# Finding the strain along [100] under uniaxial stress that gives Ge2TeS (Cm) a chosen mean nearest-neighbour distance

The target is a mean nearest-neighbour distance of 2.5925 Å for Ge2TeS (Cm), within 0.0009 Å. The setting to vary is the strain along [100] under uniaxial stress. Each run uses PBE in GPAW. The search is limited to the settings -2.4, -1.2, 0, +1.2 and +2.4 %.

The search begins at 0 %. This gives 2.6007 Å.
The value lies above the target. The direction is not yet known. So we try +2.4 %, which gives 2.5927 Å.
The target of 2.5925 Å is met within the tolerance. The search stops here.